The aim is to identify which of 14 crystals that contain cadmium has a band gap of 1.537 eV within 0.100 eV. Candidates are calculated one after another with HSEsol in VASP. The crystal structures used here had been relaxed beforehand with PBEsol.

For all candidates, the mean atomic mass is available in advance, as listed below.

| candidate | mean atomic mass (u) |
|---|---|
| RbCdF3 (cubic perovskite) | 51 |
| MgCd3Sn2O6 (P3m1) | 58 |
| Cd2BiBr (P3m1) | 128 |
| Cd5Se2S3 (R3m) | 82 |
| Mg3ZnCd2Se3S3 (P31m) | 58 |
| Li2CdSnS4 (Pmn2_1) | 47 |
| CdS (rock salt) | 72 |
| Cd3TeSe2 (P-3m1) | 104 |
| Zn3Cd2SeS4 (R3m) | 63 |
| Cd3HgSe4 (P-43m) | 107 |
| CdSnTeSe (P3m1) | 109 |
| CdCu2SnTe4 (I-42m) | 109 |
| Cd3SeS2 (I-4m2) | 80 |
| CdHgSeS (R3m) | 106 |

In earlier results for crystals that contain cadmium, the band gap is mostly smaller when the mean atomic mass is higher. The selection of candidates is based on this. The search starts with Cd3TeSe2, which gives 0.000 eV. This result is below the target, so a crystal with a lower mean atomic mass is taken next: Cd3SeS2, whose mean atomic mass is 80 u. It gives 1.759 eV. A linear estimate from the last two results places the target near a mean atomic mass of 83 u. The closest remaining candidate is Cd5Se2S3, at 82 u, which yields 1.584 eV. The target is thereby met within the tolerance, and this crystal is taken as the one looked for.